# Screening crystals that contain tungsten for a target maximum zone-centre phonon frequency without LO shift

Among 12 crystals that contain tungsten, the workflow seeks one with a maximum zone-centre phonon frequency without LO shift within 30.00 cm⁻¹ of 847.00 cm⁻¹, calculating the maximum zone-centre phonon frequency without LO shift with PET-OMAD-S in UPET for one candidate at a time.

Earlier calculations give the mean nearest-neighbour distance of each candidate:

| candidate | structure | mean nearest-neighbour distance (Å) |
|---|---|---|
| WMoSi4 | P4/mmm | 2.5925 |
| W3Mo2Si10 | C2/m | 2.5918 |
| W4Mo3 | Fmm2 | 2.7181 |
| WSi2 | P6_222 | 2.5625 |
| Ta5W4Mo | P4/mmm | 2.7730 |
| Ta3W2C5 | I4/mmm | 2.1826 |
| W3MoO12 | Pmm2 | 1.8249 |
| WSnS5 | I4mm | 2.3152 |
| NbWSi3Ge | Amm2 | 2.6454 |
| WO3 | P4/nmm | 1.8337 |
| AlWO4 | Cmmm | 1.9018 |
| Ti2TaW3 | P3m1 | 2.7104 |

Within crystals that contain tungsten, candidates with a larger mean nearest-neighbour distance have mostly shown a lower maximum zone-centre phonon frequency without LO shift in earlier results, which directs the selection.

First, W4Mo3 is calculated. Its maximum zone-centre phonon frequency without LO shift is 243.27 cm⁻¹. Too low. A candidate with a smaller mean nearest-neighbour distance is next, AlWO4 (1.9018 Å), which gives 866.99 cm⁻¹. The search stops here, since this crystal matches 847.00 cm⁻¹.